At which strain along [010] under uniaxial stress does the volume per atom of TiSiGe (Fdd2) reach 14.757 Å³, within 0.010 Å³? Calculations with PBEsol in the unnamed plane-wave code are used to answer this. Calculations are available at 0, +0.5, +1 and +1.5 % and at no other settings.

The first run, at 0 %, gives 14.627 Å³.

It is known that stretching a crystal usually gives it more volume. Given a value that is too low, the search turns to +0.5 %, where the result is 14.677 Å³.

Drawing a straight line through the two latest points, one expects the target at roughly +1.30 %. At +1.5 %, the nearest setting available, the calculation gives 14.777 Å³.

At +1 %, between +0.5 % and +1.5 %, whose results enclose the target, the calculation gives 14.727 Å³.

Both +1 % and +1.5 %, adjacent in the list of settings, give results on opposite sides of the target of 14.757 Å³, and neither is close enough. The nearer is +1.5 %, with 14.777 Å³. Interpolating linearly between them gives about +1.30 %.

All runs described above are collected in the following table, in the order in which they were carried out.

| strain (%) | volume per atom (Å³) |
|---|---|
| 0 | 14.627 |
| 0.5 | 14.677 |
| 1.5 | 14.777 |
| 1 | 14.727 |